At which strain along [1-100] under uniaxial stress does the volume per atom of ScGe2SbSe5 (P3m1) come to 23.30 Å³? The tolerance is 0.03 Å³. To answer this, I ran LDA calculations in SIESTA. The set of possible settings is -3, -1.5, 0, +1.5 and +3 %, and no others can be run.

The search begins at 0 %. Here the result is 22.99 Å³.

So far the result is too low. Since stretching a crystal usually gives it more volume, the next setting should be +3 %. The run with +3 % gives 23.29 Å³. This result is within the tolerance of the target. The search ends here.